This section concerns the strain along [001] under uniaxial stress needed for the transverse strain of NaH (rock salt) to reach 0.31 %, within a tolerance of 0.05 %. I ran PBE+D3(BJ) calculations in Quantum ESPRESSO at successive settings. Calculations can be carried out only at the following settings: -2.4, -1.2, +1.2 and +2.4 %.

My first run used −2.4 % and gave a value of 0.45 %.

Given that a crystal that is stretched in one direction usually shrinks across it, and that the value so far was too high, the appropriate next setting was −1.2 %. At this setting I found 0.22 %. No available setting reached the target. The neighbouring settings −2.4 % and −1.2 % gave results on either side of 0.31 %, but neither fell within the tolerance. The closer of the two was −1.2 %, with 0.22 %, and a linear interpolation between them places the target at about −1.7 %.